Ionisation energy of films with (100) faces that contain phosphorus: screening for a target value

Task: among 10 films with (100) faces that contain phosphorus, find one with an ionisation energy of 5.550 eV ± 0.050 eV. Candidates are calculated one by one with HSE06@PBE in GPAW. Relaxation of the structures had been done with PBEsol in advance.

For reference, the band gap of each candidate, known from previous calculations, is tabulated here.

| candidate | crystal structure | film | band gap (eV) |
|---|---|---|---|
| Ga5As3P2(100) | Imm2 | 5.9 Å | 0.82 |
| Ga2AsP(100) | Pmn2_1 | 7.9 Å | 1.71 |
| Al5AsP4(100) | I-4 | 8.7 Å | 1.20 |
| AlGa2As2P(100) | I-4m2 | 5.9 Å | 0.85 |
| Al5As3P2(100) | Imm2 | 4.0 Å | 2.77 |
| Al2InAs2P(100) | I-4m2 | 4.1 Å | 2.23 |
| AlIn2SbP2(100) | Imm2 | 8.4 Å | 1.59 |
| BaCdPF(100) | P4/nmm | 6.4 Å | 1.40 |
| NaLaCd4P4(100) | P2/m | 14.0 Å | 1.63 |
| Al2InP3(100) | I-4m2 | 7.9 Å | 1.98 |

Previous results show that, for films with (100) faces that contain phosphorus, the band gaps and ionisation energies mostly rise together: a larger band gap goes with a higher ionisation energy. The choice was made accordingly. Starting with Al2InP3(100), an ionisation energy of 5.946 eV is obtained. To bring the value down, AlIn2SbP2(100) is calculated (band gap 1.59 eV, smaller): 5.291 eV. A straight line through the last two results puts the target at a band gap of about 1.74 eV. Of those left, Ga2AsP(100) comes nearest (1.71 eV) and gives 5.547 eV. The crystal sought is therefore this one. No further candidates were examined.